This section searches 11 crystals that contain lead for a band gap of 1.75 eV within 0.08 eV. Each candidate is calculated in turn with PBEsol in VASP. The mean atomic mass of each candidate is already known and appears in the following table.

```
candidate           mean atomic mass (u)
SiPb6O8 (F-43m)                     93.3
SnPbSeS (Pmm2)                     109.2
Sn2Pb6TeSe7 (Pm)                   135.1
LiAuRh2Pb8 (P422)                  172.3
Pd6SnPb (Fm-3m)                    120.6
CsRbPb2F6 (P4/mmm)                  74.7
CdPb3Te3Se (Pmmm)                  149.5
HfSnPb4Sb2O13 (Cm)                  75.1
MgPb2Se2S (Cmc2_1)                 104.8
SrSi2PbO6 (P4/mmm)                  44.7
Pb2SbI (P3m1)                      165.8
```

Among crystals that contain lead, a higher mean atomic mass mostly goes with a smaller band gap, according to earlier results. The search uses this to pick the next candidate.

1. We calculate SnPbSeS first and obtain 0.00 eV.
2. Since the result is too low, the next candidate has a lower mean atomic mass. We choose SrSi2PbO6 (44.7 u) and obtain 1.77 eV.

This crystal is the one the search looks for, so it ends here.